**Search for the biaxial strain in the (0001) plane that gives In2S3 (R-3c) a target band gap**

At which biaxial strain in the (0001) plane does In2S3 (R-3c) have a band gap of 0.55 eV? A deviation of up to 0.01 eV is accepted. The search uses r2SCAN calculations run in VASP. The geometries come from a prior relaxation with PBE. Calculations can be performed at 0, +0.8, +1.6 and +2.4 % and at no other setting.

Run 1: 0 %. Result: 0.80 eV. Step one took the extreme setting. The value came out too high. This leaves settings on a single side. +1.6 % is chosen next. The result is 0.65 eV. By a straight line through the last two points, the target lies near +2.67 %. +2.4 % is the nearest setting available. It yields 0.55 eV. The condition is fulfilled. No further runs are needed.